# The strain along [0001] under uniaxial stress at which LaYAl2O6 (R32) reaches a target uniaxial stress

We determine the strain along [0001] under uniaxial stress for which the uniaxial stress of LaYAl2O6 (R32) equals −6.08 GPa within 0.80 GPa, and we do so by running r2SCAN calculations in VASP. For this question, the available settings are -2, -1, +1 and +2 %, and we cannot compute any values in between.

We start at +2 % and obtain 7.15 GPa. So far the result is too high. We know that more stretching needs more tensile stress. This points to −1 %, which yields −3.80 GPa. A linear estimate from the last two points puts the target at about −1.6 %. The closest setting available is −2 %, and it yields −7.80 GPa. The target of −6.08 GPa lies between the results for −2 % and −1 %, two neighbouring settings, but neither result falls within the tolerance. The closest is −2 %, with −7.80 GPa. A straight line between the two results reaches the target at about −1.6 %.